Calculations with LDA in CP2K are performed on one candidate at a time to find which of 11 films with (101) faces has a work function of 4.93 eV, within 0.04 eV.

The mean nearest-neighbour distance of each candidate, known from earlier calculations, is listed in the following table.

```
candidate      crystal structure                    film  mean nearest-neighbour distance (Å)
Co2Sn3Bi(101)                  –  8 Å, Bi at the surface                                 2.58
TlNi2S2(101)                   –   7 Å, S at the surface                                 2.27
Co2SiSn3(101)                  –  8 Å, Si at the surface                                 2.43
ScCo2Sn3(101)                  –  8 Å, Sc at the surface                                 2.53
CoSn2(101)                     –  8 Å, Sn at the surface                                 2.56
ZrGeSb(101)               P4/nmm                  10.4 Å                                 2.77
TlNi2TeS(101)                  –  7 Å, Te at the surface                                 2.35
CoNiSi4(101)              P4/mmm                  12.3 Å                                 2.27
Cu3SO2(101)                    –   8 Å, S at the surface                                 1.93
CuO(101)                       –   8 Å, O at the surface                                 1.85
Cu3SeO2(101)                   –  8 Å, Se at the surface                                 1.96
```

For films with (101) faces, it is known from earlier results that the work function is mostly smaller where the mean nearest-neighbour distance is larger. This relation served as a guide in the search.

For Cu3SO2(101), the first crystal calculated, the work function comes out as 5.44 eV. The result lies above the target. Accordingly, TlNi2S2(101), whose mean nearest-neighbour distance of 2.27 Å is larger, is calculated next and gives 4.94 eV. This crystal is therefore the one that was sought, and the search was concluded after two runs.